This search concerns LiCl (rock salt). We want the pressure at which its elastic constant C12 is 30.73 GPa, within 0.70 GPa. All runs use PBE in Quantum ESPRESSO. Only the settings 0, 2.5, 5 and 7.5 GPa can be used for the runs.

At 7.5 GPa, the first run gives 35.12 GPa. The first run used the setting at one end of the range, and its value is too high. Only settings on one side are left. The next run uses 2.5 GPa. It gives 26.52 GPa.

From the last two runs, a straight line points to about 4.9 GPa. We use 5 GPa, the nearest available setting. The result is 30.94 GPa. This is within the tolerance, so the search ends.